We want the biaxial strain in the (10-10) plane at which AlN (P6_3/mmc) has a strain normal to the plane of 0.7 %. A deviation of up to 0.1 % is acceptable. The calculations use PBE in the unnamed plane-wave code. Only the settings -1.5, -0.75, +0.75 and +1.5 % are open to us.

We begin at +1.5 %. The result is -1.3 %. So far the value is too low. We know that a crystal that is stretched in a plane usually gets thinner across it. The search therefore moves to -0.75 %. The result is 0.7 %. This meets the target within the tolerance. The search took two runs.